We want to find the pressure at which GeSb4Te7 (P-3m1) has a volume per atom of 28.74 Å³, to within 0.10 Å³, using PBE+D3(BJ) calculations in the unnamed code. Calculations are available only at the following settings: 0, 0.7, 1.5, 3 and 5 GPa.

A first calculation at 0 GPa yields 30.59 Å³. With the result too high, we can rely on a simple physical fact: pressure lowers the volume per atom. The setting that this suggests next is 1.5 GPa, and it gives 29.61 Å³. A linear estimate from the last two points puts the target near 2.83 GPa, so we run at 3 GPa, the closest setting, and obtain 28.81 Å³. This is close enough to 28.74 Å³ to end the search, which took three runs in total.